At which strain along [010] under uniaxial stress does Al6Sb2As3P (Pmm2) reach a uniaxial stress of -1.64 GPa, within 0.20 GPa? This is answered with MACE-MPA-0+D3(BJ) calculations in MACE 0.3.16. Only the settings -2.4, -1.2, +1.2 and +2.4 % are available for calculation.

Run 1 is at -1.2 % and gives -0.99 GPa.

The last result was too high. The relevant physical fact is that more stretching needs more tensile stress. Accordingly, -2.4 % was chosen next. This run gave -2.00 GPa.

No available setting meets the target of -1.64 GPa within the tolerance. The target falls between the results for -2.4 % and -1.2 %, which are adjacent settings. Of these two, -2.4 % comes closest, with -2.00 GPa. Linear interpolation places the target at about -2.0 %.